We want to find the strain along [001] under uniaxial stress at which ScGaO3 (Pnma) attains a volume per atom of 10.103 Å³, to within 0.005 Å³. This is done with a series of calculations using PET-MAD-S 1.6 in UPET. Runs can be made at -1.5, -0.75, 0, +0.75 and +1.5 %, but not at values in between or beyond these.

At 0 %, the initial run gives a value of 10.050 Å³.

The result up to this point is too low. It is known that stretching a crystal usually gives it more volume, so the setting has to be shifted accordingly, and with +1.5 % the calculation gives 10.103 Å³.

This meets the target of 10.103 Å³ within the tolerance, and so the search is finished.